For Ge2As2Te5 (P-3m1), runs with rev-vdW-DF2 in VASP search for the biaxial strain in the (0001) plane that brings the mean nearest-neighbour distance to 2.87 Å, within 0.01 Å. Sampling is restricted to -3.6, -2.4, -1.2 and 0 %, with nothing in between.

At 0 %, the first run gives 2.92 Å. Next is −1.2 %, chosen because stretching a crystal usually moves its atoms apart and the value so far is too high. It gives 2.90 Å. Since the last step fell short, the next run goes further, to −2.4 %, and gives 2.89 Å. That step went the right way but not far enough, so −3.6 % is next. It gives 2.87 Å. The target of 2.87 Å is met within the tolerance, and the search is complete after four runs.